The pressure is varied until the density of ZrTiN2 (P4/mmm) comes to 6.442 g/cm³, within 0.007 g/cm³. The runs use PBE in Quantum ESPRESSO 7.5. Only 0, 1.5, 3 and 6 GPa are possible as settings for the runs.

At 0 GPa, the first value is 6.304 g/cm³.
So far the result is too low. It is known that pressure raises the density. This points to 3 GPa as the next setting, which gives 6.377 g/cm³.
Drawing a straight line through the last two results puts the target near 5.7 GPa. The next run is at 6 GPa, the nearest setting available, and gives 6.447 g/cm³.
This is within the tolerance. The search is complete.

The following table gives each run in sequence, from first to last.

```json
[
  {"pressure (GPa)": 0, "density (g/cm³)": 6.304},
  {"pressure (GPa)": 3, "density (g/cm³)": 6.377},
  {"pressure (GPa)": 6, "density (g/cm³)": 6.447}
]
```